Among 15 crystals that contain iodine, one with a mean nearest-neighbour distance of 2.7086 Å within 0.0500 Å is sought. Candidates are calculated one after the other with PBE using VASP 6.6.1.

Each candidate is listed below together with its mean atomic mass, which is already known.

| candidate | mean atomic mass (u) |
|---|---|
| Cs2LiSbIBr5 (Cm) | 92.1 |
| Cs2Pb2I3Cl3 (P-4m2) | 116.7 |
| Cs2Sn2I3Cl3 (Pmmm) | 99.0 |
| AgBiI4 (Imma) | 137.4 |
| TiHI (P6_3/mmc) | 58.6 |
| LiAgI2O6 (P3) | 46.5 |
| CsSnIBr2 (P4/mmm) | 107.7 |
| CsRbK2I2Br2 (I-4m2) | 88.8 |
| Ca2I2O (Cmmm) | 70.0 |
| CsCu2I3 (Cmcm) | 106.8 |
| Fe2PI (P-6m2) | 67.4 |
| Tl3ICl2 (P-6m2) | 135.2 |
| LiAgIBr (R3m) | 80.4 |
| Li4AgI5 (I4/mmm) | 77.0 |
| Cs3SbAsI9 (P3m1) | 124.1 |

For crystals that contain iodine, previous results suggest that the mean atomic mass and the mean nearest-neighbour distance tend to rise together: those with a higher mean atomic mass mostly have a larger mean nearest-neighbour distance. This serves as a guide in the present search. Starting with Cs2Pb2I3Cl3, the calculated mean nearest-neighbour distance is 3.2188 Å. Since the result exceeds the target, the next candidate is chosen with a lower mean atomic mass. This is LiAgIBr, with a mean atomic mass of 80.4 u, and its calculation yields 2.8453 Å. A straight line through the last two results places the target at a mean atomic mass of about 67.1 u. Of the remaining candidates, Fe2PI comes nearest, with 67.4 u, and it gives 2.4152 Å. Linear estimation from the two latest results indicates a mean atomic mass of about 76.3 u. Of those remaining, Li4AgI5 (77.0 u) is the nearest, and it gives 3.0012 Å. The straight line defined by the last two results reaches the target at a mean atomic mass of approximately 72.2 u. The next calculation is therefore made for Ca2I2O, whose mean atomic mass of 70.0 u is closest, and gives 2.7255 Å. As this value is within the tolerance of the target, the search is concluded, and this crystal is the one sought.